# Choosing the biaxial strain in its plane at which InTe (single layer) attains a required band gap

We want the biaxial strain in its plane at which InTe (single layer) has a band gap of 1.20 eV, within 0.03 eV. To find it, runs are made with PBE in GPAW with local orbitals. Only the settings -1, 0, +1 and +2 % are available for calculation.

The first run, at 0 %, gives 1.37 eV. That is too high, and one run does not show which way to go, so a second run is made at +2 %. It gives 1.01 eV.

A straight line through the last two runs reaches the target at about +0.9 %. The nearest available setting is +1 %, which gives 1.18 eV. This is within the tolerance of the target, and the search is complete.